The aim is to find, among 11 crystals with the half-Heusler structure, one with a Young's modulus of 73.8 GPa to within 6.0 GPa. Each candidate was calculated in turn with PET-OMat-S in UPET. From earlier calculations, the candidates have the following formation energies:

| candidate | formation energy (eV/atom) |
|---|---|
| HfGaAu | −0.501 |
| FeNiSb | 0.021 |
| CoPtGe | −0.193 |
| CoSiGe | −0.255 |
| TiPdGe | −0.619 |
| NbFeP | −0.669 |
| CoPtSi | −0.536 |
| ZrCoP | −0.999 |
| VFeBi | 0.236 |
| AlGaCu | −0.144 |
| MgMnBi | 0.164 |

The choice is guided by earlier results for crystals with the half-Heusler structure: in these, a higher formation energy usually comes with a lower Young's modulus.

The first candidate is CoPtSi, with a Young's modulus of 175.8 GPa. That is too high, so next is a crystal with a higher formation energy: FeNiSb, at 0.021 eV/atom. It gives 76.7 GPa. This crystal matches the target of 73.8 GPa, and the search stops.